# A search by ionisation energy among films with (010) faces

Among 9 films with (010) faces, we look for one that reaches an ionisation energy of 5.6 eV, within 0.1 eV, calculating each candidate with HSEsol in VASP. We use crystal structures that HSE06 relaxed beforehand.

We know the band gap of each candidate from earlier calculations, and the table shows these values.

| candidate | crystal structure | film | band gap (eV) |
|---|---|---|---|
| Al4Sb2AsP(010) | Cm | 8.3 Å | 1.526 |
| KTlO(010) | C2/m | 3.6 Å | 2.534 |
| Ga2O3(010) | Pbcn | 5.0 Å | 2.865 |
| NbAlO4(010) | P2_12_12 | 7.4 Å | 3.855 |
| Sr2MgSb2(010) | Cmc2_1 | 8.8 Å | 1.327 |
| Mg6Se5S(010) | C2/m | 11.5 Å | 2.095 |
| Al4GaAsP4(010) | Cm | 7.8 Å | 1.953 |
| CaAl2O4(010) | P2_1/m | 5.7 Å | 5.228 |
| InAlN2(010) | Pna2_1 | 13.3 Å | 2.472 |

The choice follows a trend from earlier results for films with (010) faces: those with a larger band gap mostly have a higher ionisation energy. Starting with CaAl2O4(010), we find an ionisation energy of 6.4 eV. The result lies above the target. We therefore turn to NbAlO4(010), whose band gap of 3.855 eV is smaller, and obtain 7.5 eV. Here the rule of thumb fails: NbAlO4(010) moves away from the target, which shows that the band gap is only part of the picture. Since the value is too high, we choose Mg6Se5S(010), with a smaller band gap of 2.095 eV. The calculation gives 5.6 eV. This value meets the target of 5.6 eV, so the search has found its crystal.